# Reaching a wanted lattice parameter c in BaSe2 (C2/c) by adjusting the share of Se replaced by S

Using LDA in the unnamed code, we search for the share of Se replaced by S at which the lattice parameter c of BaSe2 (C2/c) equals 8.894 Å to within 0.009 Å. The only settings at which we can run the calculation are 0, 25, 62.5, 87.5 and 100 %.

We begin at 25 %, where the calculation yields 9.078 Å.

That lies above the target. With only one run we do not yet know which way to move, so we add a run at 87.5 %, which yields 8.922 Å.

Fitting a straight line to the last two points, we expect the target at about 99 %, so the next run is at 100 %, the nearest available setting. It yields 8.899 Å.

That falls within the tolerance, so no further runs are needed, and the search is complete after three runs.